## Point defects in crystals that contain tantalum and their substitution energies: finding the one we needed

We had 10 point defects in crystals that contain tantalum and wanted one with a substitution energy of 1.12 eV, give or take 0.20 eV. Each candidate took its own r2SCAN calculation in the unnamed code, one after the other. Here is the change in volume per atom for each candidate, as known from earlier calculations.

| candidate | crystal structure | defect | change in volume (%) |
|---|---|---|---|
| Ta2O5 | C2/c | Ce-doped, cell of 42 atoms | 2.63 |
| Ta2Nb4C3 | Cm | Mo-doped, cell of 27 atoms | -0.71 |
| Ta | bcc | Ni-doped, cell of 32 atoms | -1.23 |
| TaC | rock salt | Ir-doped, cell of 32 atoms | -0.23 |
| TaSi4C5 | P3m1 | Bi-doped, cell of 40 atoms | 1.77 |
| Ta2GaC | P6_3/mmc | Sn-doped, cell of 32 atoms | 1.27 |
| TaNb3Al12 | P2/m | Ni-doped, cell of 32 atoms | -0.51 |
| Ta5Si3 | I4/mcm | Al-doped, cell of 32 atoms | 0.64 |
| Ta2CN | Cmc2_1 | S-doped, cell of 32 atoms | 2.64 |
| TaB2 | P6/mmm | V-doped, cell of 24 atoms | -1.54 |

Among point defects in crystals that contain tantalum, earlier results showed a larger change in volume per atom mostly going with a higher substitution energy, and that guided which candidate we picked. The search began with V-doped TaB2, at -0.24 eV. The value was too low. Next came Ir-doped TaC, a crystal with a larger change in volume per atom (-0.23 %), and it gave 4.55 eV. Joining the last two results with a straight line, we put the target at a change in volume per atom of roughly -1.17 %. We took Ni-doped Ta, the closest one left at -1.23 %, and got 0.15 eV. A straight line through the last two results put the target at a change in volume per atom of about -1.01 %. Of the crystals left, Mo-doped Ta2Nb4C3 came nearest, with -0.71 %, and it gave 0.69 eV. We drew a straight line through the last two points, which hit the target at a change in volume per atom of about -0.30 %. The closest remaining candidate was Ni-doped TaNb3Al12 (-0.51 %), and it came out at 1.12 eV. This was the crystal we wanted, so we stopped there.